Matching a target density of states near the Fermi level within crystals of space group Fm-3m

Find one of 9 crystals of space group Fm-3m whose density of states near the Fermi level is 1.314 states/eV per atom, within 0.040 states/eV per atom. You compute the candidates one after another using r2SCAN+SOC in the unnamed plane-wave code. We start from known values. The next table gives the mean nearest-neighbour distance of each candidate from earlier work.

| candidate | mean nearest-neighbour distance (Å) |
|---|---|
| AlCu3 | 2.50 |
| AgPt7 | 2.79 |
| TaNb3 | 2.86 |
| Al7Cu | 2.78 |
| AuPt7 | 2.80 |
| Al7Ag | 2.84 |
| LiPt7 | 2.76 |
| Cu3Sn | 2.63 |
| Nb3Mo | 2.82 |

Earlier results for crystals of space group Fm-3m show that a larger mean nearest-neighbour distance mostly goes with a higher density of states near the Fermi level. We use this to choose the next candidate.

First you compute LiPt7 and get 1.096 states/eV per atom.

Since the value falls short of the target, AuPt7 comes next, with a larger mean nearest-neighbour distance of 2.80 Å. It gives 1.288 states/eV per atom.

That matches the target of 1.314 states/eV per atom, and the search ends after two runs.